Which of 16 crystals of space group Im-3m has a net spin moment per atom of 1.74 μB, within 0.09 μB? To answer this, the net spin moment per atom is computed with PBE, using GPAW, for one candidate at a time. For each candidate, the volume per atom has already been calculated. These values are given in the table that follows.

| candidate | volume per atom (Å³) |
|---|---|
| Zn4Fe3Cu | 12.91 |
| Al3FeCo4 | 11.63 |
| MnGa4 | 17.71 |
| Fe5Ni3 | 11.69 |
| Fe4Co3Ni | 11.58 |
| HfAl3Co4 | 12.81 |
| CoW7 | 15.60 |
| Mn3Fe5 | 11.28 |
| Fe5Pt3 | 13.79 |
| CoRu7 | 13.92 |
| Fe7Ni | 11.69 |
| Mn3Zn4Cu | 13.56 |
| Fe5Co3 | 11.61 |
| TiAl3Co4 | 12.04 |
| Zn4Cr3Cu | 14.06 |
| Fe7Co | 11.57 |

Earlier results for crystals of space group Im-3m show that those with a larger volume per atom mostly have a smaller net spin moment per atom. This guides the choice of candidates.

The first calculation is made for Zn4Cr3Cu and yields 0.00 μB. Since the result is below the target, a crystal with a smaller volume per atom is chosen next. This is Mn3Fe5, whose volume per atom is 11.28 Å³, and its result is 1.72 μB. This is close enough to the target of 1.74 μB, and the search among the crystals ends here.